We search 11 crystals of the CdI2 type for one with a density of 7.032 g/cm³ (to within 0.200 g/cm³), calculating candidates one by one with optB86b-vdW in VASP 6.6.1. The mean atomic mass is already known for each candidate and is listed below.

\begin{tabular}{lr}
\hline
candidate & mean atomic mass (u) \\
\hline
PdTe2 & 121 \\
SnS2 & 61 \\
SnSe2 & 92 \\
ZrSe2 & 83 \\
HfS2 & 81 \\
TaSe2 & 113 \\
FeI2 & 103 \\
HfTe2 & 145 \\
PtS2 & 86 \\
MgI2 & 93 \\
PtTe2 & 150 \\
\hline
\end{tabular}

We are guided by a trend from earlier results for crystals of the CdI2 type: a higher mean atomic mass mostly comes with a higher density.

Our first calculation, for ZrSe2, yields 5.477 g/cm³.

The value is too low, and TaSe2, having a higher mean atomic mass of 113 u, is therefore examined. It gives 8.593 g/cm³.

To bring the value down, the search moves to a lower mean atomic mass and takes PtS2 (86 u), which gives 7.861 g/cm³.

No crystal matching the target of 7.032 g/cm³ was found. Following the search rule, the results point to a mean atomic mass between 83 u and 86 u, yet no untried candidate lies in that interval. The closest result was for PtS2, at 7.861 g/cm³.